## Crystals of space group Pm-3m: search for a crystal with the required transverse speed of sound

This record covers a search among 10 crystals of space group Pm-3m for a transverse speed of sound of 3.8 km/s within 0.1 km/s. The transverse speed of sound of each candidate was calculated individually, using r2SCAN in VASP.

The mean nearest-neighbour distance of each candidate was already known from earlier calculations and is listed below.

```
candidate  mean nearest-neighbour distance (Å)
Y3AlP4                                   2.794
Sc3InB                                   2.538
Sb                                       3.086
Mg8SiGe3                                 2.748
Y3InP4                                   2.832
NbO                                      2.109
K4ICl3                                   3.276
Ca3SnSe4                                 2.983
MgCd3O4                                  2.319
Ti4CN3                                   2.130
```

For crystals of space group Pm-3m, earlier results indicated that the transverse speed of sound was mostly lower where the mean nearest-neighbour distance was larger. The search made use of this. Run one was done for Y3InP4 and gave 3.4 km/s. Since the value fell short of the target, Mg8SiGe3 was chosen for its smaller mean nearest-neighbour distance of 2.748 Å. The result was 4.2 km/s. A linear estimate from the last two results placed the target near a mean nearest-neighbour distance of 2.790 Å. The closest remaining candidate, Y3AlP4 at 2.794 Å, returned 3.8 km/s. The requirement was met, and no further crystals were examined.